A target band gap and where to find it among crystals that contain magnesium

Here 16 crystals that contain magnesium are checked one at a time for a band gap of 3.178 eV, to within 0.200 eV, using GLLB-SC in GPAW. Before the calculations, each structure was relaxed with PBEsol. For guidance, here is the known mean atomic mass of each candidate.

| candidate | structure | mean atomic mass (u) |
|---|---|---|
| Mg3CdH6F2 | Amm2 | 19 |
| Mg3PbTe2Se2 | Cm | 87 |
| MgGeN2 | Pna2_1 | 31 |
| MgZn2O3 | Immm | 34 |
| MgCdTe2 | R3m | 98 |
| MgZnHgTe3 | Imm2 | 112 |
| MgZnO2 | P-6m2 | 30 |
| MgZnO2 | Pmmn | 30 |
| MgCd2HgSe4 | Cm | 96 |
| Mg5Te4Se | I-4 | 71 |
| MgCdSeS | I2_12_12_1 | 62 |
| MgSiN2 | Pna2_1 | 20 |
| MgCdF4 | Cmmm | 35 |
| MgZnCd2TeS3 | P1 | 67 |
| Mg3As2 | Pn-3m | 45 |
| Mg3ZnSi4P8 | P1 | 31 |

We can use a trend seen before in crystals that contain magnesium: a higher mean atomic mass mostly comes with a smaller band gap. It points to the next candidate. The search opens with MgGeN2, whose band gap is 4.708 eV. Since the result is too high, we turn to MgCdSeS, which has a higher mean atomic mass (62 u). It gives 3.508 eV. Drawing a straight line through the last two results, the target should lie near a mean atomic mass of 71 u. The closest remaining candidate is Mg5Te4Se (71 u), which gave 4.490 eV. The result for Mg5Te4Se moved away from the target, against the rule of thumb. So the mean atomic mass is not all that counts. Since the result is too high, we turn to MgCd2HgSe4, which has a higher mean atomic mass (96 u). It gives 1.541 eV. By a linear estimate, the target needs a mean atomic mass of about 82 u. Among the remaining crystals, Mg3PbTe2Se2 is closest at 87 u. Its result is 3.035 eV. That matches 3.178 eV within the tolerance, so this is our crystal.